Calculations with PBEsol in VASP, done for one candidate at a time, are used to find which of 14 films that contain titanium has a work function of 4.411 eV, within 0.080 eV.

From earlier calculations, the mean nearest-neighbour distance of every candidate is already known, as listed below.

| candidate | crystal structure | film | mean nearest-neighbour distance (Å) |
|---|---|---|---|
| TiNiSn(110) | half-Heusler | 10.4 Å | 2.48 |
| ScTi2N3(010) | Immm | 8.6 Å | 2.06 |
| Ti2AlGa(110) | Pmmm | 6.9 Å | 2.73 |
| Ti2AlCu(110) | Pmmm | 4.6 Å | 2.56 |
| TiTaGe2(010) | Amm2 | 4.5 Å | 2.59 |
| TiTaCoRu(110) | P4mm | 8.6 Å | 2.53 |
| Ti2CrN3(001) | Immm | 4.4 Å | 2.03 |
| TiW(010) | Cmmm | 4.5 Å | 2.60 |
| HfTiN(010) | Pmn2_1 | 10.3 Å | 2.12 |
| TiTaSi4(001) | P2/c | 4.1 Å | 2.44 |
| HfTiN2(11-20) | P-6m2 | 6.0 Å | 2.02 |
| ZrTiNbN3(110) | I4mm | 8.8 Å | 2.10 |
| TiMo5(100) | P2/m | 10.9 Å | 2.59 |
| TiSiGe(010) | Fdd2 | 8.6 Å | 2.56 |

Among films that contain titanium, a larger mean nearest-neighbour distance has mostly gone with a larger work function in earlier results, and the search uses this as a guide.

For ZrTiNbN3(110), the first candidate, the result is 2.727 eV.

Since the result is too low, the next candidate has a larger mean nearest-neighbour distance. Ti2AlGa(110), with 2.73 Å, gives 4.364 eV.

The target of 4.411 eV is met within the tolerance by this crystal, and no further candidates are needed.